Calculations with PET-MAD-S 1.6 in UPET 0.3.1 are used to find a suitable shear strain between [010] and [001] for AgAuPt2 (P2/m). The target is a mean nearest-neighbour distance of 2.787 Å. The tolerance is 0.001 Å. Only the settings 0, +1.8, +3.6 and +5.4 % are available for runs.

The first run is at 0 %. It gives 2.790 Å.

With +1.8 %, the second run gives 2.787 Å. It is chosen because the first run, made at the end of the range, gave a value that is too high. Only one side of the range was left to search.

The result is close enough to the target. The search finishes after two runs.